Searching crystals of space group R3 for a target bulk modulus

We have 15 crystals of space group R3 and want the one whose bulk modulus is 68.1 GPa, within 7.0 GPa. Each candidate gets its own PBE calculation in GPAW, one after another.

To start with, this is the mean nearest-neighbour distance of each candidate from earlier calculations:

| candidate | mean nearest-neighbour distance (Å) |
|---|---|
| AlGaIn2S6 | 2.474 |
| Mg2ZrHfO6 | 2.051 |
| Co3IrSi3Ge | 2.366 |
| Ba2SrAl3Ge3H3 | 2.157 |
| ZnCdSn2O6 | 2.082 |
| Ag3SI | 2.658 |
| Si5GeSnC5 | 1.963 |
| MgZnSi2O6 | 1.838 |
| Al3InO6 | 1.917 |
| SiGe | 2.434 |
| Co3IrSi4 | 2.351 |
| Al2GaInSe6 | 2.581 |
| MgCdSn2O6 | 2.087 |
| AlIn3O6 | 2.018 |
| CaCdSn2O6 | 2.116 |

Among earlier results for crystals of space group R3, those with a larger mean nearest-neighbour distance mostly have a lower bulk modulus, so that is what guides the choice here. We start with Co3IrSi3Ge, and its bulk modulus comes out as 210.5 GPa. The result is too high, so a crystal with a larger mean nearest-neighbour distance comes next: Ag3SI, with a mean nearest-neighbour distance of 2.658 Å. It gives 41.6 GPa. Following a straight line through the last two results lands at a mean nearest-neighbour distance near 2.612 Å. Al2GaInSe6, at 2.581 Å, is the nearest remaining match, and it gives 67.0 GPa. This is the one we wanted, and the search ends after three runs.